# Screening crystals of 5 elements for a chosen formation energy

Using PBE in VASP, we calculate the formation energy of 14 crystals of 5 elements one at a time until we find one that reaches -0.77 eV/atom within 0.10 eV/atom. Each candidate's volume per atom is already available from earlier calculations, and the table below sets these values out.

| candidate | structure | volume per atom (Å³) |
|---|---|---|
| Zr4Zn2In2NiPd | Amm2 | 19.02 |
| MgZnCd6Hg2Te10 | Pm | 35.48 |
| Mg2Zn2TeSe2S | Fmm2 | 25.77 |
| AlGa2In2Sb3As2 | Cm | 29.82 |
| Al3GaSbAs2P | Amm2 | 24.38 |
| Li2AlInW4O16 | C2 | 11.29 |
| Mg2Zn2Te2SeS | P4mm | 22.78 |
| Sc2AlGaIn2N6 | Cm | 13.79 |
| Al3Ga3Bi2SbAs3 | Cm | 27.69 |
| Co2NiPdSi3Ge | Pm | 13.04 |
| Ta2Nb2WMoN6 | P-6 | 11.36 |
| BaSrHfSnO6 | P4/n | 14.25 |
| KNaLa2Sn4O12 | Pmm2 | 13.76 |
| LuScAlInO6 | R3 | 12.86 |

Among crystals of 5 elements, a larger volume per atom has mostly gone together with a higher formation energy in earlier results. We use this trend to decide which candidate to try next. For the first candidate, Al3GaSbAs2P, the formation energy comes to -0.37 eV/atom. As the last result is too high, we pick Mg2Zn2Te2SeS, whose volume per atom of 22.78 Å³ is smaller, and find -0.64 eV/atom. This is too high, so a crystal with a smaller volume per atom is chosen next: Zr4Zn2In2NiPd, with a volume per atom of 19.02 Å³. It gives -0.44 eV/atom. Against the rule of thumb, the result for Zr4Zn2In2NiPd moved away from the target, so the volume per atom alone does not settle the matter. We proceed with the next step. Since the result is too high, Sc2AlGaIn2N6 comes next. Its volume per atom of 13.79 Å³ is smaller. The calculation gives -0.80 eV/atom. Since this is within the tolerance of the target, this crystal is the one we were looking for.